Worked example: the share of Si replaced by Ge at which Ni2PdPtSi4 (Pm) reaches a given Young's modulus

For Ni2PdPtSi4 (Pm) we seek the share of Si replaced by Ge that brings its Young's modulus to 140 GPa, allowing a tolerance of 2 GPa. The calculations are run with PET-OMat-S in UPET. It should be borne in mind that the computations are limited to 25, 50, 75 and 100 %.

A first calculation at 100 % yields 134 GPa. With the first run made at a limit of the range and its value too low, settings on only one side are left for consideration. 75 % is selected next. The result is 140 GPa. This meets the target of 140 GPa within the tolerance, and the search ends after two runs.